Using PBEsol in Quantum ESPRESSO, we calculate the electronic permittivity of candidates from a set of 12 crystals that contain oxygen, one at a time, until one lies within 0.100 of 4.589. The crystal structures had been relaxed with LDA before these calculations. We start from the minimum direct gap of each candidate, which earlier calculations provide. The table shows the values.

| candidate | structure | minimum direct gap (eV) |
|---|---|---|
| MgZnO2 | P4/mmm | 3.17 |
| AlAgO2 | R-3m | 2.19 |
| BaTiO3 | P4mm | 2.13 |
| K2TaNbO6 | Fm-3m | 1.84 |
| BaZrO3 | cubic perovskite | 3.37 |
| GeO2 | rutile | 1.90 |
| MgO | zinc blende | 3.70 |
| SiO2 | rutile | 5.66 |
| HfO2 | rutile | 4.08 |
| BaTiO3 | cubic perovskite | 1.90 |
| LiAlO2 | R-3m | 6.87 |
| BaTiO3 | R3m | 2.40 |

We can use a trend from earlier results here. For crystals that contain oxygen, those with a larger minimum direct gap mostly have a lower electronic permittivity.

For BaZrO3, the first crystal we try, the result is 4.938. We are above the target. The next crystal, HfO2, has a larger minimum direct gap (4.08 eV) and gives 4.612. This is the crystal we were looking for, so the search stops here.